**On the biaxial strain in the (0001) plane required for a given minimum optical phonon frequency in MoSiSn (P3_212)**

This page records a search for the biaxial strain in the (0001) plane that brings the minimum optical phonon frequency of MoSiSn (P3_212) to 101.8 cm⁻¹ (tolerance 0.4 cm⁻¹), using PBEsol as implemented in the unnamed code. The available settings are limited to -3, -2, -1 and 0 %.

A first calculation at -2 % gives a value of 105.4 cm⁻¹. The value is too high. To establish which way to move, a further run is made at 0 %, with the result 110.5 cm⁻¹. A linear estimate from the last two results places the target near -3.4 %, so the next run is made at -3 %, yielding 101.8 cm⁻¹. As this lies within the tolerance around the target value, 101.8 cm⁻¹, the search stops here after three runs.

All of the runs discussed so far are collected in the table below, in chronological order.

| strain (%) | min. optical phonon at Γ (cm⁻¹) |
|---|---|
| -2 | 105.4 |
| 0 | 110.5 |
| -3 | 101.8 |